The task is to pick from 9 films with (11-20) faces the one whose surface energy comes within 0.050 J/m² of 0.587 J/m². Calculations with PBEsol in VASP are run for one candidate at a time.

Earlier calculations give the mean nearest-neighbour distance of each candidate, as listed in the table below.

```
candidate,crystal structure,film,mean nearest-neighbour distance (Å)
MgZnO2(11-20),P-6m2,7.0 Å,1.96
Ga2InP3(11-20),P3m1,7.9 Å,2.36
Ba2PCl(11-20),R-3m,9.2 Å,3.03
NaBiSeS(11-20),R3m,4.1 Å,2.60
MoAs(11-20),P6_3/mmc,5.0 Å,2.45
TiNbCN(11-20),R3m,4.6 Å,2.08
Ga2In3As2P3(11-20),R3m,6.1 Å,2.44
InAlSb2(11-20),R3m,9.0 Å,2.70
AlInAs2(11-20),P3m1,4.1 Å,2.46
```

For films with (11-20) faces, earlier results indicate that mean nearest-neighbour distance and surface energy mostly run against each other. A larger mean nearest-neighbour distance tends to mean a smaller value of surface energy, and we let this steer the search.

First we calculate MgZnO2(11-20) and obtain a surface energy of 1.162 J/m².

We are above the target and therefore move to a larger mean nearest-neighbour distance. For TiNbCN(11-20), at 2.08 Å, we find 3.256 J/m².

This time the rule of thumb fails: TiNbCN(11-20) lies further from the target than before, so the mean nearest-neighbour distance cannot be all that counts. The search continues. Since the result is too high, we choose Ba2PCl(11-20), whose mean nearest-neighbour distance of 3.03 Å is larger. The calculation gives 0.601 J/m².

The result meets the condition, so this is the crystal sought, found after three runs.